Which of 15 crystals of space group P-1 has a band gap of 4.7 eV, within 0.2 eV? I calculate the band gap with r2SCAN in VASP, one candidate at a time. For the structures, I used the result of a relaxation with PBEsol done before these runs. The table below lists the mean atomic mass of each candidate, which is already known.

| candidate | mean atomic mass (u) |
|---|---|
| BaSrCu2O4 | 52 |
| Ca4ZrHf3Te12 | 116 |
| Ca2MgAs2H4O10 | 22 |
| AgGeF6 | 37 |
| NaMnO2 | 27 |
| AgSnF6 | 43 |
| Sn3TeSeS2 | 90 |
| TaVO5 | 45 |
| Na2CaZrO4 | 30 |
| TiTaNbVSe8 | 84 |
| Ca4Zr3HfTe12 | 107 |
| VCdAsO6 | 37 |
| TaVS5 | 56 |
| Zn3CdSe4O12 | 41 |
| TaVSe5 | 90 |

For crystals of space group P-1, earlier results link a higher mean atomic mass to a lower value of band gap in most cases. I pick candidates with this in mind.

First I calculate TaVS5 and get 0.0 eV.

Since this falls short, the next candidate should have a lower mean atomic mass. I choose Ca2MgAs2H4O10, at 22 u, and get 4.7 eV.

With this crystal the search is complete after two runs.